The question is what biaxial strain in the (0001) plane brings the mean nearest-neighbour distance of ZrSnO4 (P-3m1) to 2.1114 Å, give or take 0.0010 Å. It is settled by PBE+D3(BJ) calculations in VASP 6.6.1. The available settings are -1.5, -0.75, 0, +0.75 and +1.5 %, and no others.

The first run, at 0 %, gives 2.1185 Å. −1.5 % is tried next because the value so far is too high and stretching a crystal usually moves its atoms apart. The result is 2.1044 Å. A straight line through the last two runs reaches the target at about −0.76 %. The nearest available setting, −0.75 %, gives 2.1113 Å. That is within the tolerance, so the search ends here.